Which of 9 films with (11-20) faces that contain selenium has an electron affinity of 3.705 eV, within 0.060 eV? We calculate the electron affinity for one candidate at a time, with PBE+D3(BJ) in GPAW. The structures used here come from an earlier relaxation with PBE.

Earlier calculations give the band gap of each candidate. The table below lists them.

```
candidate        crystal structure                     film  band gap (eV)
Be3Se2S(11-20)                   –   11 Å, S at the surface            3.1
Mg2SeS(11-20)                 P3m1                   10.3 Å            2.9
MgZnSe2(11-20)                P3m1                    8.3 Å            2.4
Be3Se2O(11-20)                   –   11 Å, O at the surface            3.2
Cd3TeSeS(11-20)               P3m1                    6.6 Å            1.5
Cd3SeS2(11-20)                P3m1                    8.5 Å            1.5
BeSe(11-20)                      –  11 Å, Se at the surface            3.1
Zn2SeS(11-20)                 P3m1                    7.9 Å            2.3
HgCdSe2(11-20)                P3m1                    8.8 Å            1.1
```

For films with (11-20) faces that contain selenium, earlier results link band gap and electron affinity. Where the band gap is larger, the electron affinity is mostly smaller. This helps us pick candidates. We start with Mg2SeS(11-20). The result is 3.428 eV. This lies below the target. So we move to a smaller band gap. MgZnSe2(11-20) has 2.4 eV and gives 3.729 eV. The result is close enough to 3.705 eV, and the search stops here.